# Finding the thickness of a film with (010) faces that gives FeNiB2 (Amm2) a target net spin moment per atom

For FeNiB2 (Amm2), find the thickness of a film with (010) faces that gives a net spin moment per atom of 0.434 μB, to within 0.005 μB. You compute each setting with PBE in VASP 6.6.1. You can run the calculation only at 4.4, 5.8, 7.3 and 8.8 Å.

Run one uses 7.3 Å and returns 0.343 μB.

Too low, and with only one point you cannot tell the direction. The next run, at 8.8 Å, gives 0.333 μB.

The direction was wrong. A run at 4.4 Å, on the opposite side, gives 0.436 μB.

The value is within the tolerance, and the search ends after three runs.